Screening crystals that contain tin for a target band gap

The target was a band gap of 2.898 eV, within 0.100 eV, and the candidates were 10 crystals that contain tin. I calculated them one at a time with mBJ in VASP 6.6.1. The geometries came from an earlier relaxation with r2SCAN.

The mean atomic mass of each candidate was already known and is listed below.

\begin{tabular}{lrr}
\hline
candidate & structure & mean atomic mass (u) \\
\hline
GeSn2N4 & P2\_1/m & 52.3 \\
Ca2ZrSnO6 & I4/m & 38.6 \\
Mg2Ag4GeSnSe8 & C2 & 81.4 \\
Mg3Si2Ge2SnN8 & P1 & 31.6 \\
SnSiO4 & I4\_1md & 35.1 \\
KLaZrSnO6 & P-42c & 48.4 \\
ZnCu2SnSe3S & P1 & 72.5 \\
Si2Ge3SnN8 & Pm & 36.1 \\
ZnSnN2 & I-42d & 53.0 \\
Ba3HfSn2O9 & P-3m1 & 64.8 \\
\hline
\end{tabular}

Earlier results for crystals that contain tin showed that those with a higher mean atomic mass mostly had a smaller band gap, so I used that to guide the choice.

1. The search began with KLaZrSnO6, for which I got 4.013 eV.
2. The result was above the target, so the next candidate needed a higher mean atomic mass. I chose Ba3HfSn2O9 (64.8 u), which gave 3.931 eV.
3. Since the value was too high, I went for ZnCu2SnSe3S, with a higher mean atomic mass of 72.5 u. It came out at 0.463 eV.

No untried candidate had a mean atomic mass between 64.8 u and 72.5 u, which is where the results and the search rule placed the crystal we were after. I closed the search at that point. The closest value came from Ba3HfSn2O9, at 3.931 eV.